### Control of the density of YNbO4 (P-4m2) by pressure

We sought the pressure at which the density of YNbO4 (P-4m2) reaches 6.124 g/cm³, within 0.020 g/cm³, using PBEsol calculations in Quantum ESPRESSO. No setting other than 0, 3, 6 and 12 GPa is accessible to the calculations.

The initial run at 0 GPa resulted in 6.034 g/cm³.

So far the result is too low. It is known that pressure raises the density. The search therefore moves to 3 GPa. There the value is 6.134 g/cm³.

This meets the tolerance. In total, the search required two runs.

From interpolation between the runs, exactly 6.124 g/cm³ corresponds to about 2.70 GPa.